### Locating a wanted effective electron mass among crystals that contain silicon

Among 14 crystals that contain silicon, the aim is to find a crystal with an effective electron mass of 0.538 mₑ, within 0.030 mₑ. The calculations use vdW-DF-cx in SIESTA 5.4.2 and treat one candidate at a time. Before these calculations, the structures were relaxed with PBE.

The following table lists the minimum direct gap of each candidate, taken from earlier calculations.

| candidate | structure | minimum direct gap (eV) |
|---|---|---|
| Mg2SiGeO6 | Cm | 3.081 |
| CaSc2Si2O8 | P-3c1 | 4.750 |
| ZnSiN2 | R3m | 0.683 |
| SnSiO4 | C2 | 2.448 |
| Zr3Si3N8 | R-3m | 1.473 |
| SiGe2SnO8 | Cmm2 | 1.167 |
| Mg2SiSnO6 | Cm | 2.287 |
| CaIn2Si2O8 | P-3c1 | 2.679 |
| Si2GeN4 | Pm | 3.480 |
| SiGe5N8 | I-4 | 2.045 |
| SiGeO4 | C2 | 4.189 |
| CaGa2Si2O8 | P-3c1 | 3.786 |
| Y2SiGeO7 | Cm | 4.364 |
| ZrHfSiO6 | P3m1 | 2.375 |

In earlier results for crystals that contain silicon, a larger effective electron mass is mostly found together with a larger minimum direct gap. This helps in picking the next candidate.

For the first candidate, Zr3Si3N8, the calculated effective electron mass is 0.496 mₑ. The result lies below the target. The next candidate therefore has a larger minimum direct gap: SiGe5N8, at 2.045 eV, which gives 0.237 mₑ. The rule of thumb does not hold for SiGe5N8, whose result moved away from the target. Other factors besides the minimum direct gap play a part, and the search goes on. With the value too low, a candidate with a larger minimum direct gap follows. Mg2SiGeO6, whose minimum direct gap is 3.081 eV, gives 0.358 mₑ. The last two results, joined by a straight line, point to a minimum direct gap of about 4.622 eV. Running CaSc2Si2O8 (4.750 eV), the nearest remaining, gives 0.523 mₑ. This crystal is the one that was looked for, and the search ends after four runs.